For Ba2ZrTiO6 (P4mm) we search for the biaxial strain in the (001) plane that gives a band gap of 2.39 eV within 0.01 eV. Each run is a PBEsol calculation in CP2K. Runs are possible only at -3, -1.5, 0, +1.5 and +3 %.

A first calculation at 0 % yields 2.28 eV. Below target. To learn which way the value moves, we run at +3 % as well and obtain 2.16 eV. From the last two runs, a straight line predicts the target at roughly -2.8 %. The nearest setting on offer is -3 %. It yields 2.41 eV. One run at -3 % and one at 0 % enclose the target, so we try -1.5 % between them. The result is 2.34 eV. We stop here with no setting that works. The results for -3 % and -1.5 % lie on either side of 2.39 eV, and these two settings are next to each other, so there is nothing in between to try. Neither is within the tolerance. The closest is -3 %, giving 2.41 eV, and a straight line between the two results crosses the target at about -2.6 %.